# Search among crystals that contain tin for a given minimum direct gap

Calculations with rev-vdW-DF2 in VASP were made for one candidate after another, to find among 14 crystals that contain tin one with a minimum direct gap of 1.109 eV within 0.050 eV. Before these calculations, all structures had been relaxed using PBE+D3(BJ).

The table below gave the known mean atomic mass of each candidate.

| candidate | structure | mean atomic mass (u) |
|---|---|---|
| PtSnSe2S2 | P2/m | 89.3 |
| BaSnF4 | P4/nmm | 55.3 |
| HfSn2SeS5 | Cm | 72.8 |
| HfSnSe4 | P-3m1 | 102.2 |
| Sn2Se3S | Pm | 84.4 |
| SnPbO3 | Cmcm | 74.8 |
| CdSnO2 | P4mm | 65.8 |
| Sn4Se5S3 | Pm | 80.5 |
| SnSe2 | Ibam | 92.2 |
| MgSnO2 | P4mm | 43.8 |
| ZrHfSnS6 | P3m1 | 64.5 |
| SnSeS | P3m1 | 76.6 |
| SnS2 | CdI2 type | 60.9 |
| ZnSnO2 | P4mm | 54.0 |

In earlier results for crystals that contain tin, those with a higher mean atomic mass had mostly shown a smaller minimum direct gap. The candidates were selected on this basis.

First, ZrHfSnS6 was calculated, giving 1.486 eV. This was too high, so a crystal with a higher mean atomic mass came next: HfSn2SeS5, with 72.8 u. It gave 0.750 eV. The linear estimate from the last two results pointed to a mean atomic mass of about 68.8 u, and CdSnO2, whose mean atomic mass was 65.8 u, came closest of the remaining crystals. It gave 1.078 eV. With this result, the crystal that had been sought was found after three runs.